At what biaxial strain in the (100) plane does the strain normal to the plane of WTeO6 (Cmmm) reach 0.583 %, within 0.050 %? Calculations with r2SCAN in VASP 6.6.1 answer this. For this search, the available settings are -1.6, -0.8, +0.8 and +1.6 %. Values in between cannot be calculated.

The first run, at -0.8 %, gives 0.267 %. We know that a crystal that is stretched in a plane usually gets thinner across it. The current value is too low. This points to -1.6 % as the next setting. The result is 0.555 %. This is within the tolerance. The search ends.